The search covers 11 crystals of space group P3m1 that contain oxygen. The goal is a density of 6.133 g/cm³, within 0.200 g/cm³. Each candidate is calculated in turn with LDA in VASP 6.6.1.

For all candidates the mean atomic mass is known in advance.

| candidate | mean atomic mass (u) |
|---|---|
| Mg2ZnO3 | 27.00 |
| ScBiO3 | 60.39 |
| Rb2KTa3O9 | 59.79 |
| Ga2CO | 41.86 |
| Tl2CO | 109.19 |
| In2CO | 64.41 |
| LaInO3 | 60.35 |
| LaAgSO | 73.71 |
| Si3SnO8 | 27.58 |
| Si3GeO8 | 23.74 |
| LuYO3 | 62.37 |

Earlier results for crystals of space group P3m1 that contain oxygen show that a higher mean atomic mass mostly goes with a higher density. This guides the choice among the candidates. The search starts with Mg2ZnO3, whose density is 3.909 g/cm³. This is below the target. A candidate with a higher mean atomic mass is needed, and Ga2CO (41.86 u) is chosen. It gives 5.802 g/cm³. Since this falls short of the target, the search moves to a higher mean atomic mass. Rb2KTa3O9 has 59.79 u and gives 7.831 g/cm³. The expected range for the mean atomic mass is 41.86 u to 59.79 u. It follows from the results so far and the rule that guided the search. No untried candidate lies inside it. The closest result was Ga2CO's, at 5.802 g/cm³. The search ends here.